Among 11 films with (001) faces, a crystal is sought whose ionisation energy equals 6.97 eV, within 0.10 eV. Each candidate is calculated in turn with PBE in GPAW 26.7.0. For the relaxation of the structures, which was done first, PBEsol was used. The following table lists the band gap of each candidate, known from earlier calculations.

\begin{tabular}{lrrr}
\hline
candidate & crystal structure & film & band gap (eV) \\
\hline
Zr3Sn2O10(001) & – & 8 Å, Sn at the surface & 1.53 \\
SiGeSn(001) & C2/m & 10.6 Å, H-capped & 0.90 \\
Na2SO4(001) & Fddd & 15.4 Å & 4.93 \\
Ta2SbN5(001) & – & 10 Å, Sb at the surface & 0.58 \\
ZnO(001) & rock salt & 4.3 Å & 0.84 \\
NaSi2(001) & P4\_132 & 6.4 Å & 0.21 \\
ZrHfO4(001) & P2\_1 & 10.5 Å & 2.21 \\
PbSe(001) & rock salt & 12.2 Å & 0.95 \\
MgNb2O5(001) & Cmcm & 4.9 Å & 1.19 \\
GeTe(001) & rock salt & 4.3 Å & 0.51 \\
YGaO3(001) & C2/m & 12.0 Å & 1.91 \\
\hline
\end{tabular}

Among films with (001) faces, a larger band gap has mostly gone with a higher ionisation energy in earlier results. The choice of candidate follows this.

1. Calculation begins with PbSe(001), which gives 4.27 eV.
2. Too low a result leads to Na2SO4(001), a candidate with a larger band gap (4.93 eV). The calculation gives 6.99 eV.

With this value inside the tolerance, the search is complete after two runs.